### Finding the share of Ge replaced by Si at which Ge3N4 (I-43d) reaches the wanted shear modulus

At which share of Ge replaced by Si does the shear modulus of Ge3N4 (I-43d) come to 136.3 GPa, within 3.0 GPa? We answer this with r2SCAN calculations in the unnamed code. The available settings are limited to 0, 16.7, 50, 83.3 and 100 %.

Run 1 at 100 % gives 164.7 GPa. Result of the first run: too high, at the end of the range of settings. The search therefore continues on the one remaining side, with 83.3 %, which gives 154.4 GPa. A linear estimate from the last two runs puts the target near 54 %. We run at 50 %, the closest available setting, and get 136.1 GPa. The target, 136.3 GPa, is met within tolerance. Search complete.